Search over biaxial strain in the (0001) plane for a target volume per atom in CdHgTeSe (P3m1)

At which biaxial strain in the (0001) plane does the volume per atom of CdHgTeSe (P3m1) come to 32.813 Å³, within 0.060 Å³? This is determined by calculations with SevenNet-l3i5 in SevenNet. The search is confined to -3, -2, -1 and 0 %, since runs are possible at these settings only.

Starting at -3 %, the result is 32.394 Å³. Status: the value is too low. It is known that stretching a crystal usually gives it more volume. Setting -2 % lies on the side this indicates, and its result is 32.817 Å³. This agrees with the target within tolerance, which ends the search. Exactly 32.813 Å³ would correspond to about -2.01 %, by interpolation between runs.